## Searching crystals that contain gallium for a target minimum direct gap

Among 14 crystals that contain gallium, I want one whose minimum direct gap is 1.62 eV, within 0.10 eV. I run PBE0@PBE in GPAW, one candidate after another. I relaxed all crystal structures with LDA before these calculations. Each candidate with its known mean atomic mass:

| candidate | mean atomic mass (u) |
|---|---|
| AlGa2N3 (P3m1) | 34.7 |
| Al3GaSbAs3 (Cm) | 62.1 |
| GaInP2 (P3m1) | 61.6 |
| Ga2InN3 (P3m1) | 49.4 |
| GaAlN2 (P3m1) | 31.2 |
| ZnGa2SiO6 (I4/m) | 32.9 |
| GaIn2P3 (Cm) | 65.4 |
| Al2GaInP4 (Pm) | 45.3 |
| Ga7InN8 (P3m1) | 44.7 |
| GaPO4 (P3_121) | 27.4 |
| GaN (NiAs type) | 41.9 |
| GaN (zinc blende) | 41.9 |
| Al2GaP3 (P3m1) | 36.1 |
| Ga2InAs3 (Imm2) | 79.8 |

For crystals that contain gallium, I know from earlier results that the minimum direct gap is mostly smaller when the mean atomic mass is higher. I pick candidates accordingly.

The first calculation, for GaPO4, gives 7.70 eV.

That is above the target. Next is Ga2InAs3, with a higher mean atomic mass of 79.8 u. Result: 1.60 eV.

This is the crystal I was looking for.